## Candidates for a target band gap among crystals that contain tin

Sought: a crystal, out of 13 crystals that contain tin, whose band gap is within 0.100 eV of 0.868 eV. Method: PBE. Program: VASP 6.6.1. One candidate per run. Each candidate is listed with its mean atomic mass, which is already known.

```
candidate   structure  mean atomic mass (u)
Nb2NiSnO8        C2/m                    41
Nb6GaSn          Pm-3                    93
Si3SnO8            C2                    28
Si3GeSn2           Cm                    66
Cs4SnPbSe6         Cm                   111
ZrSnPb2O6       Fm-3m                    72
BaSrZrSnO6      F-43m                    53
HfSi2SnO8       I-4m2                    40
In2CuSn        P4/mmm                   103
Zr5SnN8          R-3m                    49
SiSnPbC          P3m1                    92
SnPbO3            R3m                    75
Si2SnCO8           C2                    26
```

Among crystals that contain tin, a higher mean atomic mass mostly goes with a smaller band gap, according to earlier results. The choice of the next candidate follows this trend.

1. The search begins with SiSnPbC, for which the calculated band gap is 0.000 eV.
2. This is too low, so a crystal with a lower mean atomic mass is next: SnPbO3, with a mean atomic mass of 75 u. It gives 0.820 eV.

With a deviation from 0.868 eV inside the tolerance, this crystal is the one sought.